We want to find the share of Mg replaced by Zn at which Mg4Te2SeS (Pm) attains a lattice parameter a of 6.908 Å, to within 0.010 Å. This is done with a series of calculations using AM05 in SIESTA 5.4.2. Runs can be made at 0, 25, 50, 75 and 100 %, but not at values in between or beyond these.

A first calculation at 50 % returns 7.009 Å.
The value so far lies above the target. Since one run cannot show the direction to go, we try 0 % next and obtain 7.045 Å.
The last step went the wrong way, so the next run is at 100 %, on the other side. It gives 6.765 Å.
With the target enclosed by the runs at 50 % and 100 %, the next choice is 75 %, between these two settings. There the result is 6.904 Å.
This meets the target of 6.908 Å within the tolerance, and so the search is finished.
By interpolating between the results, we estimate that 6.908 Å exactly would correspond to about 74.0 %.